For Na2PdC2 (P-3m1), the biaxial strain in the (0001) plane giving a strain normal to the plane of 0.10 % within 0.02 % is sought through PBE calculations in GPAW. The accessible settings are limited to -2, -1, +1 and +2 %.

The first run, at -2 %, gives 0.21 %.

At this stage the result is too high. It is known that a crystal that is stretched in a plane usually gets thinner across it. The search therefore moves to -1 %, which yields 0.10 %. Since this matches the target of 0.10 % within the tolerance, no further runs are needed.